Which of 9 mercury-doped crystals has a substitution energy of 2.05 eV within 0.30 eV? Candidates are calculated one after the other with PBE in VASP 6.6.1.

Values of change in volume per atom for each candidate, from earlier calculations, are listed below.

```json
[
  {"candidate": "AlNi", "crystal structure": "CsCl type", "defect": "Hg-doped, cell of 32 atoms", "change in volume (%)": 1.992},
  {"candidate": "Al2GaSb3", "crystal structure": "P3m1", "defect": "Hg-doped, cell of 24 atoms", "change in volume (%)": 1.151},
  {"candidate": "La2AlGaO6", "crystal structure": "R-3", "defect": "Hg-doped, cell of 40 atoms", "change in volume (%)": 3.854},
  {"candidate": "Li2VAlO4", "crystal structure": "P2/m", "defect": "Hg-doped, cell of 32 atoms", "change in volume (%)": 5.847},
  {"candidate": "ZrAl3", "crystal structure": "I4/mmm", "defect": "Hg-doped, cell of 36 atoms", "change in volume (%)": 0.886},
  {"candidate": "MgCd3", "crystal structure": "P6_3/mmc", "defect": "Hg-doped, cell of 24 atoms", "change in volume (%)": 0.133},
  {"candidate": "GaInSb2", "crystal structure": "R3m", "defect": "Hg-doped, cell of 28 atoms", "change in volume (%)": -0.463},
  {"candidate": "GaInSbAs", "crystal structure": "R3m", "defect": "Hg-doped, cell of 28 atoms", "change in volume (%)": -0.160},
  {"candidate": "Zn2Ag3", "crystal structure": "R-3m", "defect": "Hg-doped, cell of 35 atoms", "change in volume (%)": 1.401}
]
```

Earlier results show that substitution energies of mercury-doped crystals mostly rise with their changes in volume per atom. The choice of candidates follows this. The first candidate is Hg-doped La2AlGaO6. Its substitution energy comes out as 6.55 eV. Since the value is above the target, Hg-doped ZrAl3 is chosen next for its smaller change in volume per atom of 0.886 %. It yields 0.98 eV. The linear estimate is a change in volume per atom of about 1.456 %. Among the candidates not yet calculated, Hg-doped Zn2Ag3 is closest with 1.401 %. It gives 0.29 eV. Hg-doped Zn2Ag3 moved the result away from the target. The change in volume per atom is evidently an incomplete guide, and the search continues. Since the value is below the target, Hg-doped AlNi is chosen next for its larger change in volume per atom of 1.992 %. It yields 2.26 eV. Hg-doped AlNi meets the target with 2.26 eV, after four runs.